Sought is a crystal among 12 point defects in crystals that contain bismuth whose change in volume per atom is -1.4 % (within 0.1 %). Candidates are calculated one after the other with MACE-MPA-0+D3(BJ), using MACE.

For reference, distance to the site's neighbours is listed below for all candidates, taken from calculations made earlier.

| candidate | crystal structure | defect | mean distance to neighbours (Å) |
|---|---|---|---|
| MnBi2Te4 | R-3m | I-doped, cell of 28 atoms | 3.197 |
| Bi2Sb4Te9 | P-1 | Se-doped, cell of 30 atoms | 2.879 |
| Bi2Se3 | R-3m | 4.76% As | 2.803 |
| AlGaBiSb | R3m | Si-doped, cell of 28 atoms | 2.422 |
| BiSb3Te3S3 | R3m | Ge-doped, cell of 30 atoms | 2.607 |
| Bi2Sb2Te3Se3 | R3m | 11.1% I | 3.154 |
| Bi2TeI | R-3m | 25% Cl | 2.812 |
| Y2NiPdBi2 | R3m | Au-doped, cell of 24 atoms | 2.921 |
| BiSb5Te6 | P3m1 | Se-doped, cell of 36 atoms | 2.836 |
| Sc2BiSbTe2Se4 | P1 | P-doped, cell of 30 atoms | 2.651 |
| Bi2Sb2Te5S | Pm | As-doped, cell of 40 atoms | 2.811 |
| SrBi2O6 | P-31m | Cl-doped, cell of 27 atoms | 2.701 |

Previous calculations on point defects in crystals that contain bismuth mostly show a larger change in volume per atom for those with a larger distance to the site's neighbours. The search was guided accordingly.

P-doped Sc2BiSbTe2Se4 is calculated first, and its change in volume per atom comes out as -1.2 %. Since the value is too high, a smaller distance to the site's neighbours is looked for. Ge-doped BiSb3Te3S3 (2.607 Å) is chosen and gives -1.5 %. The search is complete at this point. The crystal sought is this one, found after two runs.